The search covers 15 crystals that contain sulfur. Target: a longitudinal speed of sound of 3.52 km/s, within 0.08 km/s. Each candidate is calculated in turn, with PBEsol in GPAW. Each candidate has a volume per atom from earlier calculations. These are listed below.

```
candidate,volume per atom (Å³)
Pb3SeS2 (I4/mmm),26.522
Cd2HgSe2S (I-4m2),27.164
Hg2TeS (P3m1),29.936
RbLiS (P6_3/mmc),24.558
Pb2SeS (Pmn2_1),26.987
Hg2SeS (P3m1),27.282
ZnCd3S4 (P-43m),23.142
Ba3As2S8 (P-3m1),25.877
Lu2ZnS4 (spinel),21.816
MgHg2S3 (I-4m2),24.512
NaCuS (P4/nmm),16.386
CdHgS2 (P3m1),25.135
ScS (NiAs type),17.358
Mg3Zn3Se2S4 (P3m1),21.945
AlGaCdS4 (I-4),22.207
```

Earlier results cover crystals that contain sulfur. In these, the longitudinal speed of sound is mostly lower where the volume per atom is larger. The search uses this as a guide. Hg2SeS is calculated first. It gives 3.08 km/s. The value lies below the target. A candidate with a smaller volume per atom is needed. Ba3As2S8, at 25.877 Å³, gives 3.86 km/s. The linear estimate calls for a volume per atom near 26.489 Å³. The closest remaining candidate is Pb3SeS2, with 26.522 Å³. The result is 3.52 km/s. This is the crystal that was looked for. The search took three runs.